# Dependence of the volume per atom of MgNi3C (Pm-3m) on the biaxial strain in the (001) plane

The aim is to find the biaxial strain in the (001) plane at which the volume per atom of MgNi3C (Pm-3m) reaches 10.915 Å³, within 0.040 Å³. Calculations with revPBE in SIESTA are used to answer this. Calculations are available only at the settings -3.6, -2.4, -1.2 and 0 %.

A first calculation at 0 % gives a value of 11.399 Å³. It is established that stretching a crystal usually gives it more volume. Since the value so far is too high, the search moved to -1.2 %, where the calculation gave 11.216 Å³.

The last two results, joined by a straight line, point to about -3.2 %. Since the nearest available setting is -3.6 %, the next run is made there. It gives 10.848 Å³. Because one of the runs at -3.6 % and -1.2 % is above the target and the other below it, the search continues at -2.4 %, between them, where the result is 11.035 Å³. Although the target of 10.915 Å³ lies between the results for -3.6 % and -2.4 %, which are adjacent settings, neither result is within the tolerance. Of the two, -3.6 % comes closest, giving 10.848 Å³. Interpolating linearly between them, the target would be reached at about -3.2 %.